The task: among 12 crystals that contain nickel, find one with a volume per atom of 10.130 Å³, give or take 0.200 Å³. Each candidate is calculated separately with PBEsol, using VASP. We already know the mean atomic mass of every candidate, as listed below.

| candidate | mean atomic mass (u) |
|---|---|
| InCo2Ni (Cmmm) | 73 |
| Cs2Ni3P2I2 (Fmm2) | 84 |
| HfNi4As2 (P4_2/mnm) | 80 |
| MnFe2Ni5 (C222) | 58 |
| In2CoNi (P4/mmm) | 87 |
| NiPdSi (Amm2) | 64 |
| NiPd3Ru2Si3 (Pm) | 74 |
| CoNi6Sn (P4/mmm) | 66 |
| Ni3Ag3Sn2 (P-4m2) | 92 |
| MnCoNiPt (P4mm) | 92 |
| Al8NiRhIr2 (C222) | 63 |
| Mn6NiIrN2 (P4/mmm) | 61 |

Earlier results for crystals that contain nickel show that those with a higher mean atomic mass mostly have a larger volume per atom. We use this to guide the choice.

The first candidate is NiPdSi. Its volume per atom comes out as 12.531 Å³. Too high a result points to a lower mean atomic mass, and Mn6NiIrN2, at 61 u, is calculated next, yielding 10.065 Å³. That matches the target of 10.130 Å³, so the search ends with this crystal.